This search uses RPBE in VASP to calculate the minimum direct gap of 11 crystals of three elements, one at a time, until one comes to 0.421 eV within 0.100 eV. Structure relaxation was done separately, with LDA, ahead of the calculations reported here.

Each candidate's mean atomic mass is already available. Here they are.

| candidate | structure | mean atomic mass (u) |
|---|---|---|
| Ga2InAs3 | Imm2 | 79.8 |
| WPbO4 | I4_1/a | 75.8 |
| ZrWO5 | I4mm | 50.7 |
| WSnO5 | I4mm | 54.6 |
| Y2CdSe4 | spinel | 86.6 |
| HfWO5 | I4mm | 63.2 |
| Pb5SeS4 | I4/mmm | 124.3 |
| Mg8SeS7 | P3m1 | 31.1 |
| TaVO5 | Pm | 44.6 |
| Cd8SeS7 | P3m1 | 75.2 |
| Zn8SeS7 | P3m1 | 51.7 |

In earlier results for crystals of three elements, a smaller minimum direct gap mostly came with a higher mean atomic mass, so the mean atomic mass serves as a guide.

1. Candidate one is ZrWO5, and it gives 1.526 eV.
2. Too high, so the next pick has a higher mean atomic mass. That is Ga2InAs3, at 79.8 u, and it comes out at 0.380 eV.

That is a match, which ends the search after two runs.